Density of SiGe6Sn5 (P31m) as a function of biaxial strain in the (0001) plane

Calculations with PBE in the unnamed plane-wave code are used to identify the biaxial strain in the (0001) plane that brings the density of SiGe6Sn5 (P31m) to 4.98 g/cm³, within 0.01 g/cm³. Results can be obtained at -1, 0, +1 and +2 %, and at no other settings.

A first calculation is carried out at +1 % and returns 5.06 g/cm³.

The result so far is too high. The relation that stretching a crystal usually lowers its density determines the side on which the search continues, and the calculation at +2 % yields 4.98 g/cm³. With this result the target of 4.98 g/cm³ is met within the tolerance, and the search is complete.